Find the share of Al replaced by Ti that brings the lattice parameter a of AlRu (CsCl type) to 3.027 Å within 0.004 Å. Calculations use r2SCAN in VASP. Restrict the search to 0, 25, 50, 75 and 100 %, since these are the only settings at which runs can be carried out.

The first run, at 100 %, gives 3.069 Å. The first run, at the outermost setting, gave a value that is too high. With that, the search can only move in one direction. Next comes 75 %, with a result of 3.045 Å.

A straight line through the two latest results meets the target near 56 %, so the next run is at 50 %: 3.024 Å. The result agrees with the target of 3.027 Å within the tolerance, so no further runs are needed.